# Finding a target electron affinity among films that contain sulfur

The task is to find which of 12 films that contain sulfur has an electron affinity of 3.57 eV, within 0.10 eV. We calculate the electron affinity one candidate at a time with r2SCAN+rVV10 in VASP. Before these runs, PBE relaxes each crystal structure. Earlier calculations give the band gap of each candidate, as listed below.

| candidate | crystal structure | film | band gap (eV) |
|---|---|---|---|
| In2S3(0001) | R-3c | 11.9 Å | 1.2 |
| KSbS2(001) | C2/c | 11.9 Å | 1.6 |
| SnPb4SeS4(100) | I4mm | 8.5 Å | 1.4 |
| SnPbSeS(11-20) | R3m | 6.4 Å | 0.5 |
| Sn3S2O4(100) | – | 7 Å, S at the surface | 0.6 |
| Ti2SO3(100) | – | 9 Å, S at the surface | 0.4 |
| Zn4TeSe2S(11-20) | P3m1 | 10.2 Å | 2.0 |
| MgS(001) | rock salt | 13.1 Å | 3.3 |
| GeSnS2(010) | Cm | 7.9 Å | 1.2 |
| Pb5TeS4(110) | C2/m | 8.2 Å | 1.4 |
| Cd2SeS(11-20) | R3m | 8.6 Å | 1.9 |
| Si2SO3(001) | – | 7 Å, S at the surface | 3.3 |

Among films that contain sulfur, those with a larger band gap mostly have a smaller electron affinity, according to earlier results. We use this to choose the next candidate.

Starting with Ti2SO3(100), we obtain 6.20 eV. Too high. The next choice is Zn4TeSe2S(11-20), with a larger band gap of 2.0 eV, and it returns 3.64 eV. That result matches the target within the tolerance, and this crystal is the one the search looks for.